We are looking for a crystal among 9 crystals of the Cu3Au type whose maximum zone-centre phonon frequency without LO shift is 439 cm⁻¹, give or take 10 cm⁻¹. Each candidate is calculated separately with PBEsol in the unnamed code. For every candidate, the mean atomic mass is known beforehand and listed here.

| candidate | mean atomic mass (u) |
|---|---|
| TiPt3 | 158.3 |
| TaCo3 | 89.4 |
| TaW3 | 183.1 |
| Au3Pd | 174.3 |
| LiAg3 | 82.6 |
| Li3Pd | 31.8 |
| Li3Cu | 21.1 |
| ScGa3 | 63.5 |
| NiPt3 | 161.0 |

Earlier results for crystals of the Cu3Au type show that those with a higher mean atomic mass mostly have a lower maximum zone-centre phonon frequency without LO shift. We use this to guide the choice. Our first candidate, ScGa3, gives a maximum zone-centre phonon frequency without LO shift of 255 cm⁻¹. Since the result is too low, the next candidate should have a lower mean atomic mass. We take Li3Cu (21.1 u) and get 430 cm⁻¹. Its value is close enough to 439 cm⁻¹, which makes it the crystal we wanted. The search took two runs.